For TaCuS3 (Pnma), we vary the biaxial strain in the (001) plane and calculate the mean nearest-neighbour distance with PBEsol in SIESTA 5.4.2 until it meets 2.282 Å, within 0.001 Å. Our setup supports runs at -2, -1, 0, +1 and +2 % only.

Starting at 0 %, the calculation gives 2.278 Å.

Because stretching a crystal usually moves its atoms apart, a result that is too low points to +1 % as the next setting. That run gives 2.283 Å.

This value falls within the tolerance, and the search concludes.